Question: what biaxial strain in the (001) plane gives CrAlCo2 (Heusler) a density of 7.217 g/cm³, within 0.006 g/cm³? The runs below use PBEsol as implemented in VASP. I can run calculations only at the following settings: 0, +0.8, +1.6 and +2.4 %.

The first run, at 0 %, gives 7.302 g/cm³.

So far the result is too high. Because stretching a crystal usually lowers its density, the next run used +1.6 %. It gives 7.219 g/cm³. This meets the target within the tolerance, which ends the search after two runs.